## Finding the biaxial strain in the (001) plane that gives LaC2 (I4/mmm) a chosen density

At which biaxial strain in the (001) plane does LaC2 (I4/mmm) have a density of 5.38 g/cm³, within 0.02 g/cm³? Calculations with r2SCAN+SOC in the unnamed code provide the answer. The calculations can only be run at the following settings: -1.2, 0, +1.2 and +2.4 %.

The search begins at 0 %, where the value is 5.27 g/cm³.

As stretching a crystal usually lowers its density, and the present value is too low, the search moves towards -1.2 %. With this setting we obtain 5.38 g/cm³.

The search ends here after two runs. At -1.2 % the value is 5.38 g/cm³, which meets the target.